I search for the biaxial strain in the (10-10) plane that gives BaAgAs (P6_3/mmc) an in-plane stress of -1.5 GPa, within 0.3 GPa. The runs use PBEsol in ABINIT. Keep in mind that the setup allows -3, -1.5, +1.5 and +3 % and nothing else.

The first run, at +3 %, gives 2.7 GPa. At this point the result is too high, and more stretching needs more tensile stress. That points to +1.5 %, and the run there gives 1.4 GPa. A straight line through the last two results points to about -1.8 %. I run -1.5 %, the closest setting available, and it gives -1.6 GPa. This meets the target -1.5 GPa within the tolerance, so no further runs are needed.

I put all the runs described so far into the following table, in the order I made them.

| strain (%) | in-plane stress (GPa) |
|---|---|
| 3 | 2.7 |
| 1.5 | 1.4 |
| -1.5 | -1.6 |